I searched for the biaxial strain in the (100) plane at which the mean nearest-neighbour distance of TiTaMo2 (Imm2) is 2.7584 Å, give or take 0.0010 Å, using SevenNet-0 in SevenNet. For the setting itself, the options are limited to 0, +1, +2 and +3 %.

I started at +3 %, which gave 2.7615 Å.

With the current value too high, and given that stretching a crystal usually moves its atoms apart, the sensible next step was +2 %. It produced 2.7563 Å.

Neither of the adjacent settings +2 % and +3 % gets within the tolerance, although 2.7584 Å lies between what they give. The best of them is +2 %, with 2.7563 Å. By linear interpolation the target would be reached at about +2.4 %, which is not one of the available settings.